## Matching a wanted volume per atom within crystals of space group P-1 that contain oxygen: a computational search

This search covers 11 crystals of space group P-1 that contain oxygen and targets a volume per atom of 23.610 Å³ within 0.500 Å³. The volume per atom is calculated for each candidate in turn, with MACE-MPA-0 in MACE. The mean atomic mass is already known for each candidate and is listed below.

| candidate | mean atomic mass (u) |
|---|---|
| K4PbO4 | 47.5 |
| ZrGe2SnO8 | 40.3 |
| Li3AlMo2As2O14 | 27.9 |
| Sb4S5O5 | 52.0 |
| NaZnP2HO7 | 21.9 |
| MgGe2O5 | 31.2 |
| Hf2TiNbO8 | 52.1 |
| BiSbAs2O10 | 45.8 |
| Rb4SnO4 | 58.3 |
| Na4TeO5 | 30.0 |
| Na4SnO4 | 30.5 |

We are guided by a trend from earlier results for crystals of space group P-1 that contain oxygen: a higher mean atomic mass mostly comes with a larger volume per atom.

Sb4S5O5 comes first, and its volume per atom is 22.817 Å³. The result is below the target. Next is Hf2TiNbO8, with a higher mean atomic mass of 52.1 u, giving 12.180 Å³. The result for Hf2TiNbO8 moved away from the target, against the rule of thumb, so the mean atomic mass is not all that counts. We continue the search. Since the value falls short, we try Rb4SnO4, whose mean atomic mass is higher at 58.3 u. It gives 23.885 Å³. With this result the crystal meets the target of 23.610 Å³, and we stop after three runs.